Determination of the biaxial strain in the (001) plane at which ScZrTaV (Pmm2) attains a target density of states near the Fermi level

For ScZrTaV (Pmm2), the biaxial strain in the (001) plane giving a density of states near the Fermi level of 1.092 states/eV per atom, with a tolerance of 0.006 states/eV per atom, was searched for. The calculations were carried out at the PBEsol level using GPAW. For this search, computations are limited to the settings 0, +0.75, +1.5 and +2.25 %.

Initially, 0 % was used, and 1.060 states/eV per atom was obtained.

A value below the target was obtained in the first run, which used a setting at one end of the range. The search is therefore continued on the one remaining side, with +0.75 %. The result is 1.095 states/eV per atom. The tolerance is met, and the search is concluded with two runs in total.